# The band gap of Te (P3_121) as a function of share of Te replaced by Se

Calculations with r2SCAN, run in the unnamed plane-wave code, were set up to find the share of Te replaced by Se at which the band gap of Te (P3_121) reached 0.499 eV, give or take 0.010 eV. The calculations started from structures that had already been relaxed with LDA. Only a fixed set of settings was available for the simulations: 33.3, 66.7, 83.3 and 100 %.

The search began at 33.3 %, which gave 0.216 eV. An extreme setting opened the search and produced a value below the target. The next step therefore went the only way left, to 83.3 %, where the result was 0.355 eV. Since the last step had not gone far enough, a run at 100 % followed. It gave 0.496 eV. With that, the target of 0.499 eV was met, and the search stopped.